### Adjusting the strain along [111] under uniaxial stress until V3Pb (Pm-3n) has the wanted uniaxial stress

For V3Pb (Pm-3n), I look for the strain along [111] under uniaxial stress at which the uniaxial stress comes to 0.70 GPa, within 0.09 GPa, using SevenNet-0 in SevenNet 0.13.0. Keep in mind that the setup allows -1.6, -0.8, +0.8 and +1.6 % and nothing else.

I start at -1.6 % and get -1.00 GPa. At this point the result is too low, and more stretching needs more tensile stress. That points to +0.8 %, and the run there gives 0.49 GPa. That is the right direction, but not yet far enough. At +1.6 %, further on, I get 0.96 GPa. Although 0.70 GPa falls between the results for the neighbouring settings +0.8 % and +1.6 %, neither of them comes within the tolerance, so the search ends without a match. Of the two, +0.8 % comes closest with 0.49 GPa, and interpolating linearly between them puts the target near +1.16 %.